**Share of In replaced by Al as a handle on the longitudinal speed of sound of InAs (zinc blende)**

Let's find, for InAs (zinc blende), the share of In replaced by Al at which the longitudinal speed of sound is 5.246 km/s, allowing 0.070 km/s either way. The calculations are done with PBEsol in VASP 6.6.1. The runs available to us cover 25, 50, 75 and 100 %, and nothing in between.

Our first run is at 100 %, and it returns 5.814 km/s. Look at where we started: an end of the range, and the value was already too high. Only one direction is left, so we go to 50 %, which gives 4.713 km/s. If the change were linear, the target would be at about 74 %. Nearest to that is 75 %, and the run there gives 5.199 km/s. Close enough to 5.246 km/s, and the search ends after three runs.